**Finding the share of Pd replaced by Pt that gives Pd4SiGe3 (I4mm) a wanted mean nearest-neighbour distance**

We want the mean nearest-neighbour distance of Pd4SiGe3 (I4mm) to come to 2.5188 Å, within 0.0010 Å, by changing the share of Pd replaced by Pt. Calculations with PET-OMAD-S in UPET show when it does. Only the settings 0, 25, 50, 75 and 100 % are available for runs.

The first run, at 0 %, gives 2.5242 Å. The first result, taken at an end of the range, was too high. That leaves settings on one side only, so we go on with 25 %, which yields 2.5187 Å. This is within the tolerance, so the search stops here. For exactly 2.5188 Å, interpolation between the runs gives about 24.5 %.